Aim: find the isotropic strain at which HfO2 (fluorite) has a band gap of 4.03 eV, within 0.01 eV, using PBE in the unnamed code. We can run at -3.94, -1.37, -0.69 and 0 % only.

Starting at -0.69 % gives 3.80 eV.

The result is too low. To find the direction, a second run is made at -3.94 %, which gives 4.03 eV.

This meets the target of 4.03 eV within tolerance, and no further runs are needed.